At which strain along [001] under uniaxial stress does the volume per atom of ZrPt3Se8 (C2/m) reach 21.29 Å³, within 0.01 Å³? We answer this with PBE+D3(BJ) calculations in VASP 6.6.1. We can run the calculation only at -3, -1.5, 0, +1.5 and +3 %.

A first calculation at 0 % returns 21.35 Å³. The value so far is too high. Since stretching a crystal usually gives it more volume, the next run moves to −1.5 %, which gives 21.29 Å³. With this value inside the tolerance, the search stops. It takes two runs in all.